Finding the shear strain between [0001] and [1-100] that gives CaTiTeO2 (P3m1) the desired mean nearest-neighbour distance

At which shear strain between [0001] and [1-100] does the mean nearest-neighbour distance of CaTiTeO2 (P3m1) come to 2.2194 Å, within 0.0004 Å? The question was answered with PBE calculations carried out in CP2K. Runs are available at 0, +2.25, +4.5 and +6.75 % and at no other settings, which means the setting in question can only be one of these.

A first calculation at 0 % yields 2.2253 Å. The first run sat at one end of the available settings, and its value came out too high. That left settings on one side only, so the search moved to +4.5 %, which gave 2.2195 Å. That is close enough to 2.2194 Å to fall within the tolerance, and no further runs were needed.